### Picking a crystal with a set band gap from crystals that contain potassium

Here the task is to pick, out of 12 crystals that contain potassium, one whose band gap is 1.45 eV, within 0.20 eV. Each candidate is run separately with PBEsol in GPAW. Before these runs, all structures were relaxed with PBE.

The table lists the known mean atomic mass for each candidate.

| candidate | mean atomic mass (u) |
|---|---|
| KSn3P3 (Pnma) | 69.7 |
| KNaPbP2 (P-4m2) | 66.2 |
| Rb3KSeS4 (R3m) | 55.9 |
| KCl (zinc blende) | 37.3 |
| K4Na4Si3GeAs8 (C2) | 50.2 |
| K2CoNiO4 (P-3m1) | 32.5 |
| K4Na4SiGe3As8 (C2) | 54.7 |
| RbK3SeS4 (R3m) | 45.6 |
| KAgPbN2 (P-4m2) | 76.4 |
| KCl (P6_3/mmc) | 37.3 |
| K2ZrZnS4 (F-43m) | 45.4 |
| KNaH2S2 (Pm) | 21.4 |

Earlier results for crystals that contain potassium show that those with a higher mean atomic mass mostly have a smaller band gap, which helps guide the choice. The first candidate is K2ZrZnS4, and its band gap comes out as 1.69 eV. Since the result is above the target, I picked RbK3SeS4, with a higher mean atomic mass of 45.6 u, and got 1.32 eV. Close enough: this is the crystal that was wanted.